A worked search: Young's modulus across crystals that contain tellurium

The task is to find which of 12 crystals that contain tellurium has a Young's modulus of 55.6 GPa, within 1.0 GPa. We shall calculate the Young's modulus with MACE-MPA-0 in MACE, taking one candidate after another. The table below lists the volume per atom of each candidate, taken from earlier calculations.

\begin{tabular}{lr}
\hline
candidate & volume per atom (Å³) \\
\hline
Bi2SbAs5Te6 (Pm) & 29.981 \\
Cd3TeSeS (Imm2) & 30.809 \\
Mg3Te2S (I-4m2) & 30.462 \\
Cd4Hg2Te5S (P3m1) & 35.268 \\
Pt4TeS7 (R3m) & 21.754 \\
MgFeTe2 (P-4m2) & 31.356 \\
Mg2TeS (R3m) & 28.706 \\
LiTi2Te4 (spinel) & 27.740 \\
Zn2TeSe (Pmn2\_1) & 26.613 \\
MgZnAlCuTe4 (I-4) & 30.252 \\
Hg4Te2SeS (R3m) & 33.074 \\
Mn2TeSe (P4/mmm) & 22.095 \\
\hline
\end{tabular}

Among crystals that contain tellurium, a larger volume per atom has mostly gone with a lower Young's modulus in earlier results, and this helps us decide what to try next. We start with Hg4Te2SeS, whose Young's modulus comes out as 38.5 GPa. That falls short of the target, so we choose a candidate with a smaller volume per atom, namely LiTi2Te4 at 27.740 Å³. The calculation gives 32.7 GPa. For LiTi2Te4, the result moved away from the target, not towards it. The volume per atom clearly does not tell the whole story, so the search goes on. We are below the target, so we go to Pt4TeS7, whose volume per atom is smaller at 21.754 Å³. This gives 55.7 GPa. This lies within the tolerance, so we have found our crystal after three runs.